**The band gap of Ta2O5 (Pmmn) as a function of the biaxial strain in the (001) plane**

We seek the biaxial strain in the (001) plane at which Ta2O5 (Pmmn) has a band gap of 2.056 eV. A deviation of 0.009 eV is accepted. The band gap is calculated with PBEsol, using VASP. The choice of setting is limited. A run can be made at -2.4, -1.2, 0, +1.2 and +2.4 % only.

The first run, at +1.2 %, gives 2.084 eV.

So far the value is too high. To learn which way to go, we calculate at +2.4 % as well. This gives 2.061 eV. This is within the tolerance. No further run is needed.